Target: a minimum direct gap of 3.8 eV, within 0.1 eV. Candidates: 10 crystals with the spinel structure. I calculate them one by one with WC, in FLEUR MaX-R8.1. The structures were relaxed beforehand with PBE.

Known mean atomic mass for all candidates:

\begin{tabular}{lr}
\hline
candidate & mean atomic mass (u) \\
\hline
In2CdO4 & 58 \\
ZnAl2S4 & 35 \\
Lu2ZnS4 & 78 \\
Al2HgS4 & 55 \\
Sc2CdO4 & 38 \\
MgAl2S4 & 30 \\
Al2CdS4 & 42 \\
Lu2CdS4 & 84 \\
CdAl2O4 & 33 \\
ZnAl2O4 & 26 \\
\hline
\end{tabular}

Earlier results for crystals with the spinel structure show that those with a higher mean atomic mass mostly have a smaller minimum direct gap. I use this to choose candidates.

Starting with ZnAl2S4: 2.4 eV.

Below target. The next choice is ZnAl2O4, with a lower mean atomic mass of 26 u, giving 3.8 eV.

So this is the one, and I stop here.